### Finding the pressure at which SrBi2O6 (P-31m) reaches a set mean nearest-neighbour distance

This search varies the pressure for SrBi2O6 (P-31m). The target mean nearest-neighbour distance is 2.187 Å, within 0.002 Å. Each run is a calculation with PBEsol in SIESTA. Runs are possible only at 0, 2.5, 5 and 7.5 GPa.

At 5 GPa, the first run gives 2.177 Å. Result so far: too low. From physics, pressure usually brings the atoms closer together. The search therefore continues with 2.5 GPa, which gives 2.187 Å. The result is close enough to the target. No further run is needed.